It is to be determined at which strain along [0001] under uniaxial stress the volume per atom of K3NaCr2O8 (P-3m1) is 16.683 Å³, with a tolerance of 0.020 Å³. PBE calculations in Quantum ESPRESSO are used for this. Runs are possible at -3, -2, -1 and 0 % and at no other settings.

A first run was made at -1 %, giving 16.564 Å³.
Because stretching a crystal usually gives it more volume, a value that is too low indicates on which side the next setting should lie. The run is therefore made with 0 %. It gives 16.669 Å³.
This agrees with the target of 16.683 Å³ within the tolerance. The search is therefore completed, after two runs.